This search finds the strain along [010] under uniaxial stress for which AlIn2N3 (Cmc2_1) reaches a mean nearest-neighbour distance of 1.9675 Å, with a tolerance of 0.0004 Å. Runs use PET-OMAD-S+D3(BJ) in UPET. Runs are possible only at -3, -2, -1 and 0 %.

At 0 %, the result is 1.9700 Å.
The current value is too high, and stretching a crystal usually moves its atoms apart. The search therefore moves to -1 %. The result there is 1.9674 Å.
That meets the target within the tolerance. The search stops here after two runs.